To find which of 13 crystals that contain cadmium reaches a shear modulus of 19.60 GPa to within 0.70 GPa, candidates were calculated in turn using Stillinger-Weber as implemented in LAMMPS. Values of the mean nearest-neighbour distance from earlier calculations are available for all candidates and are given in the table.

```
candidate	structure	mean nearest-neighbour distance (Å)
Cd3TeSeS	Pmm2	2.599
Cd5Te2Se2S	Imm2	2.644
Zn4Cd2Te2SeS3	Cm	2.463
Cd2TeSe	P3m1	2.668
Zn3CdTeSe3	Pmm2	2.515
ZnCd5SeS5	P2	2.475
Cd5HgSeS5	Cm	2.533
Zn2CdHgTe4	Cm	2.679
ZnCd2Te3	Imm2	2.701
Zn4Cd8Te4SeS7	P1	2.502
Cd4HgSe5	R3m	2.621
ZnCd2Te2Se	I-4m2	2.647
Cd3TeSeS	Cm	2.597
```

For crystals that contain cadmium, earlier calculations indicate that the shear modulus is mostly lower where the mean nearest-neighbour distance is larger. The search made use of this.

The search begins with Zn4Cd2Te2SeS3, which gives 31.93 GPa. Too high a value calls for a larger mean nearest-neighbour distance, so Cd5Te2Se2S, with 2.644 Å, follows and gives 26.14 GPa. As the value is above the target, ZnCd2Te3 is chosen next for its larger mean nearest-neighbour distance of 2.701 Å, and it gives 19.94 GPa. Its result meets the target of 19.60 GPa within the tolerance, which identifies it as the crystal sought.